**Nb3CN2 (P-6m2): setting the work function through the choice of thickness of a film with (11-20) faces**

Which thickness of a film with (11-20) faces brings the work function of Nb3CN2 (P-6m2) to 4.022 eV, within 0.002 eV? Calculations with PBE in the unnamed code can answer this. Please keep in mind that only 4.5, 6, 7.5 and 9 Å can be computed. Intermediate settings are not accessible.

At 4.5 Å, the calculation gives 3.824 eV. Since the starting point was an extreme setting and the result was too low, the search can only move in one direction. The next candidate is 7.5 Å, and it yields 4.022 eV. This lies within the tolerance, so the search ends here.